At which pressure does CsAu (CsCl type) reach an effective hole mass of 0.172 mₑ, within 0.005 mₑ? We settle this with r2SCAN calculations done in GPAW. The setup allows runs at 0, 1, 2 and 4 GPa only, and nothing in between.

The search begins at 0 GPa, with a result of 0.205 mₑ.

The first run already used the setting at the end of the range, and its value came out too high. Only settings on one side remain, so the next run used 2 GPa, which gave 0.146 mₑ.

Drawing a straight line through the last two results puts the target at roughly 1.1 GPa. The next run was therefore at 1 GPa, the nearest available setting, and gives 0.171 mₑ.

This result is inside the tolerance, so the search is complete.